I look for the share of Te replaced by Se that gives Cs2Te3 (Cmc2_1) a band gap of 1.276 eV, within 0.030 eV. Method: mBJ, run in VASP. All structures had been relaxed with r2SCAN first. The available settings are 0, 50, 83.3 and 100 %, and nothing in between.

First run, at 83.3 %: 1.464 eV. That is above the target. I cannot yet tell the direction, so I run 50 % as well. Result: 1.258 eV. This result is within the tolerance, so no further runs are needed. Interpolating between runs, I expect exactly 1.276 eV at about 52.9 %.